Runs with r2SCAN in GPAW 26.7.0 are used to find the biaxial strain in its plane that brings the maximum zone-centre phonon frequency without LO shift of AlCl3 (single layer) to 487 cm⁻¹, within 1 cm⁻¹. The choice is limited to 0, +1, +2 and +3 %, since runs are possible only there.

A first run at +2 % yields 480 cm⁻¹. The value is too low. With one run the direction is unknown, so a second is made at +3 %, giving 474 cm⁻¹. By a straight line through the last two points the target lies at about +0.8 %. The run at +1 %, nearest to it, gives 487 cm⁻¹. That is close enough to 487 cm⁻¹. The search needed three runs in all.